AlGaAsP (R3m): finding the share of P replaced by Sb that gives a target band gap

At which share of P replaced by Sb does the band gap of AlGaAsP (R3m) come to 1.008 eV, within 0.040 eV? This is determined here by calculations with PBEsol, carried out in ABINIT 10.8.3. Runs can be performed at 0, 33.3, 66.7 and 100 %, and at no settings in between.

We start at 100 %, where the calculation yields 0.385 eV.

The opening run sat at one end of the available settings, and the value it produced was too low. The remaining candidates all lie on one side, so 66.7 % comes next. Its result is 0.805 eV.

The last step went in the right direction but not far enough, so the next run is at 0 %, further on. It gives 1.163 eV.

From the last two runs, a linear estimate puts the target at about 29 %. The closest setting available is 33.3 %, and there the result is 1.022 eV.

Since this falls within the tolerance, the search is finished.

The table below lists all runs described above, in the order in which they were made.

<table>
<tr><th>share replaced (%)</th><th>band gap (eV)</th></tr>
<tr><td>100</td><td>0.385</td></tr>
<tr><td>66.7</td><td>0.805</td></tr>
<tr><td>0</td><td>1.163</td></tr>
<tr><td>33.3</td><td>1.022</td></tr>
</table>